Find the biaxial strain in the (001) plane for which the mean nearest-neighbour distance of HfTiO4 (Pc) is 1.915 Å, to within 0.001 Å. The mean nearest-neighbour distance comes from PBE calculations in VASP 6.6.1. The available settings are -1, -0.5, 0, +0.5 and +1 %. There are no runs at any other setting.

First run, at 0 %: 1.924 Å.

We know that stretching a crystal usually moves its atoms apart. With the current value too high, that points to -0.5 %, and the run there gives 1.919 Å.

A straight line through the last two runs reaches the target at about -0.90 %. The nearest available setting is -1 %, which gives 1.915 Å.

This lies within the tolerance of the target, and the search is done.